## Finding the pressure that gives CsI (CsCl type) a chosen volume per atom

We seek the pressure at which CsI (CsCl type) has a volume per atom of 36.6 Å³, to within 0.7 Å³. The answer comes from CHGNet 0.3.0 calculations run in the chgnet package. Calculations are available only at 0, 2, 4 and 8 GPa.

At 0 GPa, the first calculation gives 51.1 Å³. Because pressure lowers the volume per atom, the search can respond to a value that is too high in a definite way. It continues with 2 GPa. That run gives 44.2 Å³. The last two runs define a straight line that meets the target at roughly 4.2 GPa. The setting 4 GPa lies closest to this. It gives 41.0 Å³. A straight line through the last two runs reaches the target at about 6.7 GPa. The nearest available setting is 8 GPa, which gives 36.8 Å³. This meets the target of 36.6 Å³ within the tolerance. Four runs were needed in total.

For reference, the runs are listed below. The order follows the sequence of the calculations.

| pressure (GPa) | volume per atom (Å³) |
|---|---|
| 0 | 51.1 |
| 2 | 44.2 |
| 4 | 41.0 |
| 8 | 36.8 |